**Tuning the minimum optical phonon frequency of GeSnO4 (Cmmm) by strain along [001] under uniaxial stress**

GeSnO4 (Cmmm), minimum optical phonon frequency. Want 144.87 cm⁻¹, within 4.00 cm⁻¹. Will scan strain along [001] under uniaxial stress. Rigid-ion Morse calculations in LAMMPS 22 Jul 2025. We can compute at -3, -1.5, 0, +1.5 and +3 % and at no other settings.

At −1.5 % the value is 180.84 cm⁻¹. Value too high so far. Direction unknown, so tried 0 %. Got 166.47 cm⁻¹.

Still short of target. Pushed on to +3 %. Result is 115.19 cm⁻¹. A line through the last two points hits the target near +1.3 %. Closest option is +1.5 %. Got 145.51 cm⁻¹. Close enough to 144.87 cm⁻¹. Search done after four runs.

Full list of runs, in sequence:

```
strain (%),min. optical phonon at Γ (cm⁻¹)
-1.5,180.84
0,166.47
3,115.19
1.5,145.51
```